A target linear thermal expansion coefficient at 300 K sought within crystals of space group Pm-3m that contain fluorine

This entry records the search for a crystal, among 12 crystals of space group Pm-3m that contain fluorine, with a linear thermal expansion coefficient at 300 K of 21.8 ×10⁻⁶/K, within 0.8 ×10⁻⁶/K. The linear thermal expansion coefficient at 300 K is calculated with PET-OMAD-S in UPET, one candidate at a time. The table below shows the bulk modulus of each candidate, as obtained in earlier calculations.

| candidate | bulk modulus (GPa) |
|---|---|
| CdPb3F8 | 81 |
| RbK3F4 | 32 |
| KNa3F4 | 42 |
| Rb3KF4 | 30 |
| CsK3F4 | 28 |
| Na4HF3 | 38 |
| BaPb3F8 | 75 |
| Sr3CaF8 | 74 |
| Cs3RbF4 | 24 |
| K4HF3 | 26 |
| SrCa3F8 | 83 |
| Ca3CdF8 | 93 |

Previous results for crystals of space group Pm-3m that contain fluorine suggest that the linear thermal expansion coefficient at 300 K is mostly smaller when the bulk modulus is higher, and the candidates are chosen accordingly. The first candidate is K4HF3, whose linear thermal expansion coefficient at 300 K comes out as 41.5 ×10⁻⁶/K. Too high, so SrCa3F8 is tried next, with a higher bulk modulus of 83 GPa. Its result is 19.7 ×10⁻⁶/K. With the value too low, BaPb3F8 is chosen next for its lower bulk modulus of 75 GPa. The calculation returns 29.1 ×10⁻⁶/K. A straight line through the last two results puts the target at a bulk modulus of about 81 GPa. Among the remaining candidates, CdPb3F8 comes nearest, with 81 GPa, and it gives 26.5 ×10⁻⁶/K. After four runs, the search is closed without a result. The rule used to select candidates, taken together with the values already computed, places the required bulk modulus between 81 GPa and 83 GPa. No untried candidate lies in this range. Of the crystals examined, SrCa3F8 came nearest, with 19.7 ×10⁻⁶/K.